We look for the pressure that brings the lattice parameter c of SrBi (Cmcm) to 4.69 Å, with a tolerance of 0.01 Å. Each run uses PBEsol in VASP 6.6.1. Only the settings 0, 1.5, 3 and 6 GPa are available for runs.

You start at 6 GPa and obtain 4.51 Å. So far the result is too low. We know that pressure usually shortens the lattice parameters. This tells us which side to search, and the next run uses 3 GPa, which gives 4.62 Å. Drawing a straight line through the last two results puts the target near 1.1 GPa. The run at 1.5 GPa, the nearest setting, gives 4.68 Å. The run at 1.5 GPa gives 4.68 Å, close enough to 4.69 Å. You stop here after three runs.